The 10 crystals of three elements are searched for a longitudinal speed of sound of 3.545 km/s, within 0.100 km/s, by calculating one candidate at a time with PET-OMAD-S in UPET 0.3.1. Earlier calculations provide the volume per atom of every candidate, listed below.

| candidate | structure | volume per atom (Å³) |
|---|---|---|
| Hf3CN2 | I4/mmm | 11.651 |
| Na4HCl3 | Pm-3m | 20.897 |
| Ge2TeSe | Pm | 24.655 |
| Zr2HfN3 | I4/mmm | 11.638 |
| BaMgGa3 | I-4m2 | 23.062 |
| Ti3WSi4 | Pm | 14.241 |
| HfWO4 | P-1 | 10.790 |
| Al4Ni3Os | Im-3m | 12.243 |
| AlWN2 | P3m1 | 11.024 |
| Mo6SbSe8 | R-3 | 20.020 |

Among crystals of three elements, those with a larger volume per atom have mostly had a lower longitudinal speed of sound in earlier results, and the choice of candidates follows this.

The first candidate is Hf3CN2, with a longitudinal speed of sound of 5.894 km/s. The result is too high, so Na4HCl3 follows, with a larger volume per atom of 20.897 Å³. It yields 4.856 km/s. To bring the value down, Ge2TeSe with a larger volume per atom (24.655 Å³) is calculated next: 3.544 km/s. Ge2TeSe gives 3.544 km/s, which meets the target of 3.545 km/s, after three runs.